Target: a volume per atom of 19.637 Å³ for TaNbW2O8 (Cmm2), within 0.400 Å³. The share of O replaced by S is varied. Runs use r2SCAN in VASP 6.6.1. Runs are available only at 0, 25, 62.5, 87.5 and 100 %.

First run: 62.5 %, giving 16.179 Å³. That is too low. One run does not show which way to go. A second run is made at 25 %. It gives 13.172 Å³. That step went the wrong way. The next run is at 87.5 % instead. It gives 18.466 Å³. Still short of the target, in the right direction. The next run is at 100 %, giving 19.623 Å³. This is within the tolerance. The search ends.